**Finding a target maximum zone-centre phonon frequency without LO shift among crystals that contain gallium**

Which of 10 crystals that contain gallium has a maximum zone-centre phonon frequency without LO shift of 360.9 cm⁻¹, within 7.0 cm⁻¹? The maximum zone-centre phonon frequency without LO shift was calculated with PET-OMat-S+D3(BJ) in UPET 0.3.1, one candidate at a time. Below, each candidate is listed with its bulk modulus as found in earlier calculations.

| candidate | structure | bulk modulus (GPa) |
|---|---|---|
| GaInSe2 | P-6m2 | 29.65 |
| AlGa5As2P4 | Cm | 77.07 |
| Al4GaAs4P | R3m | 74.28 |
| Ga7Sb3As4 | R3m | 57.19 |
| Ga3SbAsP | Cm | 63.35 |
| AlGa2SbP2 | Cm | 70.20 |
| Ga4In3As7 | R3m | 59.48 |
| YGaN2 | P-4m2 | 131.22 |
| Ga3InSb4 | P-4m2 | 47.89 |
| Ga7InTe3Se5 | P3m1 | 28.39 |

Among crystals that contain gallium, a higher bulk modulus has mostly gone with a higher maximum zone-centre phonon frequency without LO shift in earlier results, and the search uses this.

The search begins with Al4GaAs4P, which gives 441.4 cm⁻¹.

That is too high, so a crystal with a lower bulk modulus comes next: Ga7Sb3As4, with a bulk modulus of 57.19 GPa. It gives 261.6 cm⁻¹.

The last two results, joined by a straight line, suggest a bulk modulus of about 66.63 GPa. The nearest candidate still available is Ga3SbAsP at 63.35 GPa. It gives 346.8 cm⁻¹.

The value falls short, which points to a crystal with a higher bulk modulus. Next is AlGa2SbP2 (70.20 GPa), giving 432.8 cm⁻¹.

The search aimed at 360.9 cm⁻¹ and ends here without a hit. The results so far, together with the rule used to choose candidates, put the bulk modulus of the wanted crystal between 63.35 GPa and 70.20 GPa. No untried candidate lies in that window. Of the crystals computed, Ga3SbAsP came closest, with 346.8 cm⁻¹.